# Screening crystals that contain palladium for a given maximum zone-centre phonon frequency without LO shift

We search 9 crystals that contain palladium for a maximum zone-centre phonon frequency without LO shift of 345 cm⁻¹, within 10 cm⁻¹. Each candidate is calculated in turn with PET-MAD-S 1.6 in UPET.

The following table lists the mean nearest-neighbour distance of the candidates. All values come from earlier calculations.

<table>
<tr><th>candidate</th><th>structure</th><th>mean nearest-neighbour distance (Å)</th></tr>
<tr><td>ZrPd3Si3Ge</td><td>Pm</td><td>2.496</td></tr>
<tr><td>ZnAl6Pd</td><td>Pmmm</td><td>2.715</td></tr>
<tr><td>TaPdGe</td><td>P4/nmm</td><td>2.594</td></tr>
<tr><td>Ba3PdO4</td><td>I4/mmm</td><td>2.307</td></tr>
<tr><td>GaPd3Pb2</td><td>R-3m</td><td>2.750</td></tr>
<tr><td>Cu4PdSn</td><td>F-43m</td><td>2.572</td></tr>
<tr><td>In2Au2PdSb</td><td>P-4m2</td><td>2.796</td></tr>
<tr><td>InPd4Ge</td><td>P-6m2</td><td>2.621</td></tr>
<tr><td>K2PdF4</td><td>P4/mmm</td><td>2.197</td></tr>
</table>

Among crystals that contain palladium, earlier results link a larger mean nearest-neighbour distance to a lower maximum zone-centre phonon frequency without LO shift in most cases. This guides the search. For GaPd3Pb2, the first candidate, the maximum zone-centre phonon frequency without LO shift is 216 cm⁻¹. The value falls short of the target. A smaller mean nearest-neighbour distance is called for. Cu4PdSn has 2.572 Å and gives 331 cm⁻¹. The result is too low. We turn to a smaller mean nearest-neighbour distance and choose ZrPd3Si3Ge (2.496 Å). It yields 343 cm⁻¹. The crystal matches the target within the tolerance. The search ends.